We seek the biaxial strain in the (001) plane that brings the minimum direct gap of RbMg4ScAs4 (P2/m) to 1.040 eV. The tolerance is 0.005 eV. Calculations use HSE03 in VASP 6.6.1. All geometries had been optimized with PBEsol before this work. Calculations are available only at 0, +1, +2 and +3 %.

The search begins at 0 %, with a result of 1.056 eV. The search began at an end of the available settings. That result exceeds the target. The next candidate is +1 %, on the only side left. It yields 1.043 eV. The tolerance is met, and the search ends here.